**Zn3Cu3S5O (P3m1): finding the pressure that gives the wanted density**

Here we look for a pressure that brings the density of Zn3Cu3S5O (P3m1) to 4.506 g/cm³. The tolerance is 0.010 g/cm³. The runs use PBE+D3(BJ) in Quantum ESPRESSO. Only a fixed set of settings can be run: 0, 1, 2 and 3 GPa.

We start at 1 GPa. The result is 4.607 g/cm³. With the value too high, we look to what we know: pressure raises the density. This points to 0 GPa, which gives 4.502 g/cm³. This is close enough to the target of 4.506 g/cm³, and we stop after two runs.